Sb2Te3 (R-3m): solving for the share of Te replaced by As that yields a given lattice parameter c

This search looks for the share of Te replaced by As that brings the lattice parameter c of Sb2Te3 (R-3m) to 31.4119 Å within 0.0800 Å, using UPET 0.3.1 with PET-MAD-S 1.6+D3(BJ). Only the following settings are available for runs: 0, 4.76, 8.33 and 16.67 %.

We start at 8.33 % and get 30.6860 Å. That is too low, and one run does not tell us which way to go, so we try 16.67 % next. It gives 29.8570 Å. Drawing a straight line through the last two points puts the target near 1.0 %. We run at 0 %, the closest setting we can use, and get 31.4558 Å. This meets the target within the tolerance. The search took three runs in total.